Which thickness of a film with (001) faces gives IrMo (Pmma) a mean nearest-neighbour distance of 2.707 Å? A deviation of up to 0.002 Å is accepted. The mean nearest-neighbour distance is calculated with r2SCAN in VASP. Only 4.8, 9.6, 14.4 and 19.2 Å are open to calculation.

We start at 4.8 Å and get 2.651 Å.
The result is too low, and the first run sat at the edge of the range. So only one direction is left. Running 14.4 Å gives 2.702 Å.
The direction was right, the step too small. Next is 19.2 Å, which gives 2.706 Å.
That is within the tolerance, so no further run is needed. Total: three runs.